We searched 13 crystals that contain zirconium for one with an effective hole mass of 0.801 mₑ, within 0.060 mₑ, calculating the effective hole mass of each candidate in turn with SCAN in VASP 6.6.1.

Before the search began, we collected the band gap of each candidate from earlier calculations, as shown in the table.

| candidate | structure | band gap (eV) |
|---|---|---|
| Zr2Si3C5 | P3m1 | 1.13 |
| BaZrAl2O6 | P4/mmm | 2.11 |
| ZrHfNi2Sn2 | R3m | 0.51 |
| Ba2ZrSnO6 | P4/mmm | 2.96 |
| ZrSiO4 | Pmn2_1 | 3.07 |
| ZrSnO3 | cubic perovskite | 2.08 |
| Sr2ZrSnO6 | Fm-3m | 4.95 |
| SrZrAl2O6 | P4/mmm | 2.13 |
| ZrPtGe | half-Heusler | 1.51 |
| KScZr2O6 | Pmm2 | 3.45 |
| SrZrAl2O6 | I-42m | 3.24 |
| CaZrAl2O6 | P4/mmm | 2.16 |
| Zr4NiPt3Ge4 | R3m | 1.08 |

Earlier results for crystals that contain zirconium showed that those with a larger band gap mostly had a larger effective hole mass, and this guided the choice of candidates.

First, Zr2Si3C5 was calculated, giving an effective hole mass of 0.474 mₑ. Because the last result was too low, ZrPtGe, with a larger band gap of 1.51 eV, was calculated next and gave 0.360 mₑ. With ZrPtGe, the result moved away from the target although the rule of thumb suggested otherwise, so the band gap was not the only factor at work. The search continued. With the result too low, we chose CaZrAl2O6, whose band gap of 2.16 eV was larger. Its calculation gave 0.789 mₑ. This was the crystal we had been looking for, and the search ended there.